Finding a target volume per atom among crystals that contain phosphorus

Target: volume per atom equal to 22.63 Å³ within 0.60 Å³, among 11 crystals that contain phosphorus. Method PBEsol, code Quantum ESPRESSO 7.5, one candidate per run.

Mean atomic mass is available for all candidates beforehand:

| candidate | structure | mean atomic mass (u) |
|---|---|---|
| InB2As2P | P3m1 | 52.88 |
| InB3P4 | P-43m | 33.89 |
| FePO4 | Cmcm | 25.14 |
| Al6AsP5 | C222 | 32.64 |
| B2SbP | P-4m2 | 43.59 |
| AlInBiP | R3m | 95.44 |
| KTiPI | R3m | 61.21 |
| Ca12BiSb3P2O3 | Fmm2 | 55.48 |
| Mg2CdAsP | Pmm2 | 53.38 |
| K4ZnP2 | R-3m | 40.53 |
| KTiPBr | R3m | 49.46 |

The choice is guided by earlier results for crystals that contain phosphorus, where a higher mean atomic mass mostly came with a larger volume per atom.

The calculated volume per atom of AlInBiP, the first candidate, is 28.44 Å³.

The result is too high. KTiPI, whose mean atomic mass is 61.21 u and so lower, gives 25.80 Å³.

Above target, so the next candidate has a lower mean atomic mass: InB2As2P at 52.88 u. It gives 17.04 Å³.

Fitting a line through the last two results gives a mean atomic mass of roughly 58.20 u. Of the remaining crystals, Ca12BiSb3P2O3 comes closest with 55.48 u, and gives 23.83 Å³.

Too high, so next a crystal with a lower mean atomic mass: Mg2CdAsP (53.38 u), which gives 20.35 Å³.

Nothing found. Going by the data collected and the rule the search follows, the window for mean atomic mass is 53.38 u to 55.48 u, and no remaining candidate sits inside it. The nearest value came from Ca12BiSb3P2O3: 23.83 Å³.